At which pressure does the mean nearest-neighbour distance of Si3Ge (P2_1/m) come to 2.3660 Å, within 0.0020 Å? Calculations with PBE, run in VASP, are used to answer this. The available settings are limited to 0, 1.5, 3 and 4.5 GPa.

At 0 GPa, the first result is 2.3800 Å. So far the result is too high. It is known that pressure usually brings the atoms closer together. The next setting was therefore 1.5 GPa, which gave 2.3661 Å. This is within the tolerance of the target, and the search ends.